The question addressed by these PET-OMat-S calculations in UPET is at which share of Te replaced by Se the mean nearest-neighbour distance of FeTe2 (Pnnm) equals 2.39 Å, within a tolerance of 0.01 Å. Only the settings 0, 25, 50, 75 and 100 % were available for the runs.

The search begins at 50 %, with a result of 2.45 Å. As the result is too high and the direction of change is not yet known, we try 75 % next and obtain 2.40 Å. The value is close enough to the target, and the search ends after two runs.